## Finding the strain along [110] under uniaxial stress that gives SrMnBi2 (I4/mmm) the wanted volume per atom

At which strain along [110] under uniaxial stress does the volume per atom of SrMnBi2 (I4/mmm) reach 28.35 Å³, within 0.01 Å³? I answer this question with PBEsol calculations in VASP. I can only run the calculation at the following settings: 0, +0.75, +1.5 and +2.25 %.

I begin at +2.25 %, which gives 28.63 Å³. My result is too high at this point. Since stretching a crystal usually gives it more volume, the next setting should be +1.5 %. It gives 28.53 Å³. From the last two runs, a straight line suggests about +0.15 %. I take 0 %, the nearest available setting, which gives 28.35 Å³. The result is close enough to the target, so I end the search after three runs.